## WSi2 (I4/mmm): adjusting thickness of a film with (101) faces to reach a wanted density of states near the Fermi level

At what thickness of a film with (101) faces does the density of states near the Fermi level of WSi2 (I4/mmm) come to 0.37 states/eV per atom, within 0.01 states/eV per atom? Calculations with PBEsol in SIESTA will settle this. Before these calculations, the structures had been relaxed with a different method, PBE. The calculations are limited to a fixed set of settings, namely 6, 9, 12 and 14.9 Å, and no values in between are available.

A first run at 6 Å yields 0.65 states/eV per atom. With the first run at one end of the range and its value too high, there is only one direction left to search. 12 Å comes next and yields 0.43 states/eV per atom. Since the change went the right way but not far enough, the next run is at 14.9 Å. It gives 0.37 states/eV per atom. The result is close enough to the target of 0.37 states/eV per atom, and no further runs are needed.